## Band gap of GeSnO2 (P4/nmm) as a function of biaxial strain in the (001) plane

Target: a band gap of 1.03 eV for GeSnO2 (P4/nmm), within 0.01 eV. Setting: biaxial strain in the (001) plane. Method: rev-vdW-DF2 in Quantum ESPRESSO 7.5. Runs can be done only at -0.8, 0, +0.8 and +1.6 %, and at no other settings.

At +1.6 %, the first result is 1.12 eV. Run one used an extreme setting, and its value was too high. That leaves settings on one side only, and +0.8 % comes next, giving 1.03 eV. Close enough to 1.03 eV, so no further runs are needed.